The question here is which of 13 films that contain sulfur has an electron affinity of 3.49 eV, within 0.07 eV. The electron affinity is calculated with PW91 in GPAW, for one candidate at a time. All structures had first been relaxed with PBE, and the present calculations were carried out on these relaxed structures. The table below gives the band gap of every candidate, taken from earlier calculations.

```
candidate           crystal structure                    film  band gap (eV)
GaInS3(11-20)                     R3c                   6.4 Å           1.12
CdZnS2(10-10)                  P6_3mc                   3.5 Å           2.13
ZnCd2SeS2(010)                   Imm2                   4.1 Å           2.03
K6Au6Ge3Se8S4(010)                  –  10 Å, S at the surface           1.50
WSBr(001)                       F-43m                  10.1 Å           0.72
Mg2SeS(11-20)                    P3m1                   8.3 Å           3.07
SnPbTeS(11-20)                    R3m                   8.8 Å           0.95
MgZn3Se2S2(11-20)                P3m1                   4.0 Å           3.06
Ga2S3(11-20)                     R-3c                   9.3 Å           0.66
CdS(110)                  zinc blende                  12.6 Å           1.48
Co2SbAsS2(001)                   P2_1                  17.2 Å           0.30
ZnCdSeS(11-20)                   P3m1                   4.1 Å           2.65
Sb4Te3S3(010)                    C2/m                   4.1 Å           1.58
```

Earlier results for films that contain sulfur show that those with a larger band gap mostly have a smaller electron affinity. This guides the choice among the candidates.

For the first candidate, K6Au6Ge3Se8S4(010), the electron affinity is found to be 3.58 eV. To bring the result down, a crystal with a larger band gap is chosen, namely ZnCd2SeS2(010) at 2.03 eV, and it yields 3.57 eV. The value is above the target, and the next candidate is therefore CdZnS2(10-10), whose band gap of 2.13 eV is larger. Its result is 3.73 eV. With CdZnS2(10-10) the result moves away from the target rather than towards it. The band gap is thus not all that matters, though it still guides the further search. Being too high, this points towards a larger band gap. The candidate MgZn3Se2S2(11-20), with a band gap of 3.06 eV, gives 3.15 eV. The last two results, read as a straight line, place the target at a band gap of about 2.51 eV. This points to ZnCdSeS(11-20), the nearest of the remaining candidates at 2.65 eV, which gives 3.51 eV. That agrees with 3.49 eV within the tolerance, so this crystal is the one we were looking for.